Which of 12 crystals of space group C2/m had a volume per atom of 14.4 Å³, within 0.5 Å³? To find out, we calculated the volume per atom of one candidate at a time, using PBEsol in VASP.

The mean atomic mass of each candidate was known beforehand and is listed below.

```
candidate    mean atomic mass (u)
InAsOF5                        38
BiAs6                          94
Ag3BiTe4                      130
NiPtRu2                       114
CrWSi4                         58
NaN3                           16
Ta2Nb5C7                       65
Zn4SnSe4S                      73
Mg3BiAs                        71
CrH12IN4Cl2                    16
TiTa2VC4                       64
KTlO                           86
```

Among crystals of space group C2/m, a higher mean atomic mass had mostly gone together with a larger volume per atom in earlier results. This pattern helped us decide which candidate to try.

1. As the first candidate we took CrH12IN4Cl2. The result was 12.9 Å³.
2. This was too low, so next we chose a crystal with a higher mean atomic mass: InAsOF5, whose mean atomic mass is 38 u. It gave 14.8 Å³.

The value lay within the tolerance, so this crystal was the one, and the search was complete after two runs.